Setting the biaxial strain in the (010) plane for a target density in Ba2Ti2N3F3 (Cm)

The task is to find the biaxial strain in the (010) plane at which Ba2Ti2N3F3 (Cm) has a density of 5.20 g/cm³, within 0.01 g/cm³. Calculations with PET-MAD-S 1.6, run in UPET 0.3.1, provide the answer. The available runs cover 0, +0.8, +1.6 and +2.4 % and nothing in between.

The search opens at 0 %, where the result is 5.39 g/cm³.

The value so far is too high. Since stretching a crystal usually lowers its density, the next setting to try is +1.6 %, which gives 5.27 g/cm³.

A straight line through the last two runs reaches the target at about +2.53 %. The nearest available setting is +2.4 %, which gives 5.20 g/cm³.

This lies close enough to the target to end the search.

Listed below, in order of execution, are the runs that the text has just walked through.

| strain (%) | density (g/cm³) |
|---|---|
| 0 | 5.39 |
| 1.6 | 5.27 |
| 2.4 | 5.20 |